Using PET-OMAD-S in UPET, we go through 10 films with (11-20) faces one by one, looking for a surface energy of 0.56 J/m² within 0.09 J/m².

Earlier calculations give the mean nearest-neighbour distance of each candidate, listed below.

```json
[
  {"candidate": "Zn3Te2Se(11-20)", "crystal structure": "P3m1", "film": "6.4 Å", "mean nearest-neighbour distance (Å)": 2.494},
  {"candidate": "Zn2CdSe3(11-20)", "crystal structure": "P3m1", "film": "8.2 Å", "mean nearest-neighbour distance (Å)": 2.431},
  {"candidate": "ZrHfN2(11-20)", "crystal structure": "P-6m2", "film": "6.3 Å", "mean nearest-neighbour distance (Å)": 2.118},
  {"candidate": "SiGeC(11-20)", "crystal structure": "P3m1", "film": "6.7 Å", "mean nearest-neighbour distance (Å)": 1.903},
  {"candidate": "ZrTaN2(11-20)", "crystal structure": "P-6m2", "film": "4.6 Å", "mean nearest-neighbour distance (Å)": 2.045},
  {"candidate": "InP(11-20)", "crystal structure": "wurtzite", "film": "4.2 Å", "mean nearest-neighbour distance (Å)": 2.492},
  {"candidate": "GaCdSbSe(11-20)", "crystal structure": "R3m", "film": "19.4 Å", "mean nearest-neighbour distance (Å)": 2.540},
  {"candidate": "VNiF(11-20)", "crystal structure": "R3m", "film": "3.9 Å", "mean nearest-neighbour distance (Å)": 2.084},
  {"candidate": "Ga3SbAs2(11-20)", "crystal structure": "P3m1", "film": "8.2 Å", "mean nearest-neighbour distance (Å)": 2.476},
  {"candidate": "Nb4PC2S(11-20)", "crystal structure": "P-6m2", "film": "8.3 Å", "mean nearest-neighbour distance (Å)": 2.230}
]
```

Among films with (11-20) faces, a larger mean nearest-neighbour distance has mostly gone with a lower surface energy in earlier results. We use that to guide the choice.

To start, we calculate SiGeC(11-20) and get 1.06 J/m². The result is too high, so the next mean nearest-neighbour distance should be larger. ZrTaN2(11-20) has 2.045 Å. It gives 2.53 J/m². The result for ZrTaN2(11-20) moved away from the target, against the rule of thumb, so the mean nearest-neighbour distance is clearly not all that counts. We carry on with the search. Being too high, this points towards a larger mean nearest-neighbour distance. The candidate GaCdSbSe(11-20), with a mean nearest-neighbour distance of 2.540 Å, gives 0.40 J/m². A straight line through the last two results puts the target at a mean nearest-neighbour distance of about 2.503 Å. Of the candidates left, Zn3Te2Se(11-20) comes nearest (2.494 Å), and it gives 0.33 J/m². The step to Zn3Te2Se(11-20) went against expectations and away from the target. The mean nearest-neighbour distance alone does not decide the outcome, and we continue from here. The next candidate, Ga3SbAs2(11-20), has a smaller mean nearest-neighbour distance of 2.476 Å, chosen because the last result was too low. Its result is 0.54 J/m². This is the crystal we were looking for, so the search stops here.